Target: a maximum zone-centre phonon frequency without LO shift of 139 cm⁻¹, within 20 cm⁻¹. Candidates: 11 crystals that contain gold. Method: PBE in the unnamed code, one candidate at a time.

Earlier calculations provide the mean nearest-neighbour distance for all candidates, as listed here.

| candidate | mean nearest-neighbour distance (Å) |
|---|---|
| CoAuSe2C2 (Pc) | 2.00 |
| CsCuAuCl3 (Ama2) | 2.55 |
| CsCuAuI3 (Ama2) | 2.93 |
| Au2GeP2 (Cmcm) | 2.34 |
| AuSn (NiAs type) | 2.87 |
| CsCuAuBr3 (Ama2) | 2.69 |
| Na2Au2GePb (Cm) | 2.81 |
| Mn2Au (I4/mmm) | 2.71 |
| LaAl3Au (I4mm) | 2.69 |
| ScAuSn (half-Heusler) | 2.82 |
| CuAuSn2 (P-3m1) | 2.72 |

For crystals that contain gold, earlier results link the two properties. Those with a larger mean nearest-neighbour distance mostly have a lower maximum zone-centre phonon frequency without LO shift. The next candidate is chosen on this basis.

The first candidate is Mn2Au. Its maximum zone-centre phonon frequency without LO shift comes out as 253 cm⁻¹. This is too high. So a crystal with a larger mean nearest-neighbour distance is next: CsCuAuI3, with 2.93 Å. It gives 130 cm⁻¹. This is the crystal the search looked for.